Looking through point defects in crystals that contain arsenic for the right change in volume per atom

The task is to pick out, from 9 point defects in crystals that contain arsenic, one with a change in volume per atom of -1.5 % within 0.1 %. The candidates are calculated singly with SevenNet-l3i5 in SevenNet 0.13.0. We already have the distance to the site's neighbours for all candidates from earlier work, as follows.

| candidate | crystal structure | defect | mean distance to neighbours (Å) |
|---|---|---|---|
| AlAs | wurtzite | Be-doped, cell of 36 atoms | 2.322 |
| Ga4InAs5 | R3m | Hg-doped, cell of 40 atoms | 2.635 |
| Al2In5AsP6 | Imm2 | Zn-doped, cell of 28 atoms | 2.449 |
| Al2Ga4As3P3 | Pm | Sn-doped, cell of 24 atoms | 2.620 |
| Li2Zn2AsP | R3m | C-doped, +1.2% biaxial strain in the (0001) plane, cell of 24 atoms | 2.304 |
| BaCu6As2 | P4/mmm | Ge-doped, cell of 36 atoms | 2.448 |
| B3SbAs2 | Cm | S-doped, cell of 36 atoms | 2.090 |
| AlB3As2P2 | R3m | Se-doped, cell of 32 atoms | 2.171 |
| GaInSbAs | P3m1 | Ti-doped, cell of 36 atoms | 2.632 |

Previous calculations on point defects in crystals that contain arsenic show a pattern: where the distance to the site's neighbours is larger, the change in volume per atom is mostly larger as well. This steers our choice.

First up is Ti-doped GaInSbAs, with a change in volume per atom of 0.3 %. The result is above the target, so the next pick has a smaller distance to the site's neighbours. That is Ge-doped BaCu6As2, with 2.448 Å, and it gives 0.0 %. That is too high, so we moved to a crystal with a smaller distance to the site's neighbours: C-doped Li2Zn2AsP, at 2.304 Å. It gives -2.3 %. A straight line through the last two results puts the target at a distance to the site's neighbours of about 2.354 Å. Of the candidates left, Be-doped AlAs comes closest, with 2.322 Å, and it gives -1.6 %. That matches the target of -1.5 %, so this crystal is our answer and the search is done.